# Searching crystals of three elements for a given maximum zone-centre phonon frequency without LO shift

Among 8 crystals of three elements, one is sought whose maximum zone-centre phonon frequency without LO shift is 201 cm⁻¹, within 7 cm⁻¹. Each candidate is calculated in turn, using revPBE+D3(BJ) in CP2K. The mean atomic mass is already known for all candidates. It is given in the table below.

| candidate | mean atomic mass (u) |
|---|---|
| TlSbI4 (Cmmm) | 138.96 |
| BiTeCl (P6_3mc) | 124.01 |
| CuAuSn2 (P-3m1) | 124.48 |
| Ba2SbI (P4/mmm) | 130.83 |
| TlAsI4 (Cmmm) | 131.15 |
| In2AsP (P-4m2) | 83.88 |
| TlPbBr3 (cubic perovskite) | 130.26 |
| GePbAs2 (R3m) | 107.42 |

The choice is guided by earlier results. For crystals of three elements, those with a higher mean atomic mass mostly show a lower maximum zone-centre phonon frequency without LO shift.

1. First, GePbAs2 is calculated. The result is 299 cm⁻¹.
2. Since this is too high, Ba2SbI is chosen next. Its mean atomic mass, 130.83 u, is higher. It gives 118 cm⁻¹.
3. A linear estimate from the last two results places the target near a mean atomic mass of 120.10 u. The closest remaining candidate is BiTeCl (124.01 u). It gives 205 cm⁻¹.

That matches the target. No further crystal needs to be checked.